## Adjusting the volume per atom of GaAlN2 (P3m1) by share of Al replaced by In

The aim is to find the share of Al replaced by In at which the volume per atom of GaAlN2 (P3m1) reaches 13.427 Å³, within 0.100 Å³. This is determined by calculations with PBEsol in the unnamed plane-wave code. Runs can be carried out at 0, 33.3, 66.7 and 100 % only.

At 33.3 %, the starting point, the calculation returns 11.636 Å³. The value falls short of the target, but one run alone does not indicate the direction of change. A second calculation at 0 % gives 10.926 Å³.

The direction of the last step was wrong. A run at 100 %, on the opposite side, yields 13.392 Å³. With 13.392 Å³ at 100 %, the target is reached, and no further runs are required.